Target: volume per atom of As2Te2S (C2/m) at 25.0 Å³ ± 0.1 Å³. Variable: biaxial strain in the (100) plane. Method LDA, program CP2K. Runs are available only at -1.2, 0, +1.2 and +2.4 %.

Initial setting 0 %, result 24.6 Å³.

Value so far is too low. Since stretching a crystal usually gives it more volume, the next setting is +1.2 %, which gives 25.0 Å³. The result is close enough to 25.0 Å³. Search ends.